### Control of volume per atom in NbN (NiAs type) by biaxial strain in the (0001) plane

In this example, runs with PBEsol in VASP are made at different settings of biaxial strain in the (0001) plane until the volume per atom of NbN (NiAs type) lies within 0.02 Å³ of 10.74 Å³. The setting can take only the values 0, +1, +2 and +3 %, and each run uses one of these.

A first calculation at 0 % gives 10.42 Å³. Result so far: too low. Physical basis for the next step: stretching a crystal usually gives it more volume. Next setting: +2 %, giving 10.73 Å³. This meets the target of 10.74 Å³ within the tolerance. The search is complete.